**Control of the density of states near the Fermi level of GeSn3 (P2/m) by the share of Sn replaced by Ga**

Using LDA in VASP, we determine the share of Sn replaced by Ga at which GeSn3 (P2/m) attains a density of states near the Fermi level of 0.27 states/eV per atom, to within 0.01 states/eV per atom. We compute this quantity only at 0, 4.17, 8.33 and 16.67 %.

Starting at 4.17 %, we obtain a value of 0.15 states/eV per atom.

This lies below the target, and one point cannot show how the value changes, so a second run follows at 16.67 %. It gives 0.27 states/eV per atom.

The result meets the tolerance, and no further runs are needed.